## Adjustment of thickness of a film with (11-20) faces toward a set band gap for MgO (wurtzite)

This search sought the thickness of a film with (11-20) faces giving MgO (wurtzite) a band gap of 3.166 eV, within 0.005 eV. All runs used PBEsol with VASP. Runs were possible only at 6.6, 9.9, 13.2 and 16.5 Å.

The first run, at 13.2 Å, gave 3.147 eV. Since the result was too low and the direction was not yet known, a run at 6.6 Å was added. It returned 3.070 eV. Since the last step had moved away from the target, 16.5 Å was tried next, on the opposite side. It returned 3.163 eV. That met the target of 3.166 eV within the tolerance, which closed the search.